The search covers 14 crystals of space group P4/mmm that contain antimony and stops at one whose density of states near the Fermi level is 0.375 states/eV per atom, within 0.020 states/eV per atom. Calculations use PBE in Quantum ESPRESSO 7.5, one candidate per run.

The mean atomic mass of each candidate is already known and is listed below.

```
candidate  mean atomic mass (u)
Ca2FeSbO6                    35
PbSb                        164
Ca2TiSbO6                    35
Sr2NbSbO6                    49
InPt6Sb                     176
Ba2TaSbO6                    67
Co6PbSb                      85
Cu6PbSb                      89
Ni6PbSb                      85
GaInSb2                     107
InSb                        118
Zn4Sb2S                      77
AgSbSe2                      97
Pt6PbSb                     187
```

Among crystals of space group P4/mmm that contain antimony, a higher mean atomic mass mostly goes with a higher density of states near the Fermi level, according to earlier results. This guides the choice of candidates. The search starts with Ca2TiSbO6, which gives 0.116 states/eV per atom. The result is too low, so the next candidate has a higher mean atomic mass: Zn4Sb2S, with 77 u. It gives 0.356 states/eV per atom. This crystal meets the target of 0.375 states/eV per atom, found after two runs.